Using VASP with PBE, we calculate the density of 9 crystals of space group I4/mmm, one at a time, looking for a value of 2.191 g/cm³ within 0.090 g/cm³. The following table gives the known mean atomic mass for each candidate.

| candidate | mean atomic mass (u) |
|---|---|
| TlI2 | 152.7 |
| ZnAu2 | 153.1 |
| Zn2BeS2O | 36.6 |
| Li2V | 21.6 |
| NaY3 | 72.4 |
| Si3C2 | 21.7 |
| CaCu3C2 | 42.5 |
| ZnIn2Cl4 | 62.4 |
| La5O | 118.4 |

In earlier results for crystals of space group I4/mmm, crystals with a higher mean atomic mass have usually had a higher density. The search makes use of this trend.

1. We start with Zn2BeS2O. Its density is calculated to be 3.263 g/cm³.
2. The value lies above the target, and the next choice is therefore Si3C2, with a lower mean atomic mass of 21.7 u. Its result is 3.200 g/cm³.
3. To bring the value down, we pick a crystal with a lower mean atomic mass: Li2V, at 21.6 u. This gives 2.229 g/cm³.

This crystal meets the requirement, so no further candidates need to be checked.